**Finding the biaxial strain in the (100) plane that gives TaNb2Ru9 (Cmmm) the wanted density**

Using r2SCAN in VASP, we look for the biaxial strain in the (100) plane at which TaNb2Ru9 (Cmmm) has a density of 12.124 g/cm³, give or take 0.020 g/cm³. The workflow supports runs at -0.8, 0, +0.8 and +1.6 % and at no other settings.

The first run, at -0.8 %, gives 12.262 g/cm³. With the value too high at this point, the physics helps: stretching a crystal usually lowers its density. Following that, the next setting is 0 %, which gave 12.138 g/cm³. This meets the target of 12.124 g/cm³ within the tolerance, so no further runs are needed.